Which of 10 crystals of three elements had a minimum direct gap of 2.34 eV, within 0.20 eV? The minimum direct gap was calculated for one candidate at a time with HSE06@PBE in GPAW. Before these calculations, the crystal structures had been relaxed with PBEsol. The mean atomic mass was already known for every candidate, as the table below lists.

```
candidate  structure  mean atomic mass (u)
GeSeS             P1                  61.2
Y3TaO7        C222_1                  50.9
Rb2PtF6        Fm-3m                  53.3
YAlN2          P-4m2                  36.0
Al4SbAs3       I-42m                  56.8
In2CdSe4         I-4                  94.0
NaTlI2        P4/mmm                 120.3
Zn3SeS2         Imm2                  56.5
Cs2GeF6        Fm-3m                  50.3
ZnSO4            I-4                  26.9
```

For crystals of three elements, earlier results suggested that a higher mean atomic mass usually meant a smaller minimum direct gap, so the search followed that lead.

ZnSO4 was calculated first. Its minimum direct gap came to 7.14 eV.

The value was too high, pointing to a higher mean atomic mass. The next candidate, In2CdSe4 with 94.0 u, gave 1.67 eV.

The value was too low, pointing to a lower mean atomic mass. The next candidate, GeSeS with 61.2 u, gave 2.85 eV.

Here the trail went cold. The wanted crystal, going by the results and the rule that had shaped the search, needed a mean atomic mass between 61.2 u and 94.0 u. Every candidate still waiting to be tried fell outside those bounds. Of all the crystals computed, GeSeS's value of 2.85 eV had been the closest.